Among 12 crystals that contain zinc, one with a band gap of 3.488 eV, within 0.100 eV, is sought. Calculations use HSEsol in the unnamed plane-wave code, one candidate per run. The crystal structures were relaxed beforehand with a different method, PBEsol.

Known mean atomic mass for all candidates:

```
candidate,mean atomic mass (u)
Mg3Zn2CdO6 (P31m),34
TiZnO3 (R-3),32
K2ZnCdAs2 (P-6m2),68
ZnCd2Te3 (Imm2),112
Mg2Zn3S5 (R3m),41
ZnSnO3 (R32),46
Mg3ZnO4 (Cmmm),25
MgZn3O4 (P4/mmm),36
Zn2TeSe (P2),84
BaSrZn2S2O2 (Amm2),56
MgZn3Cd2O6 (Cm),45
Mg5Zn2O7 (C2/m),26
```

Earlier results for crystals that contain zinc show that a higher mean atomic mass mostly goes with a smaller band gap. This guides the choice among crystals that contain zinc.

Mg3ZnO4 is calculated first. Its band gap is 5.176 eV.

To bring the value down, a crystal with a higher mean atomic mass is taken: ZnSnO3, at 46 u. Its result is 2.866 eV.

Joining the last two results by a straight line gives a mean atomic mass of roughly 40 u for the target. The closest candidate left is Mg2Zn3S5, with 41 u. It gives 3.477 eV.

This is the crystal sought, and the search ends.